The question here is at which biaxial strain in its plane the electron affinity of Re2WMo2S10 (single layer) reaches 4.36 eV, within 0.01 eV. Calculations with AM05 in SIESTA 5.4.2 answer it. Before these calculations, the structures were relaxed with PBE, which is a different method from the one used for the values here. Keep in mind that we can only run the calculations at 0, +1.2, +2.4 and +3.6 %, so the answer has to be one of those settings.

Starting at 0 %, the value is 4.28 eV. Starting at an extreme setting has a useful consequence here: the value was too low, so every remaining candidate lies on the same side. The next run used +1.2 % and returned 4.31 eV. A linear estimate from the last two runs suggests +3.2 %. I ran the nearest available setting, +3.6 %, and got 4.51 eV. The target lies between the results at +1.2 % and +3.6 %, so the next run is at +2.4 %, between the two. It gives 4.36 eV. This result is within the tolerance, which ends the search.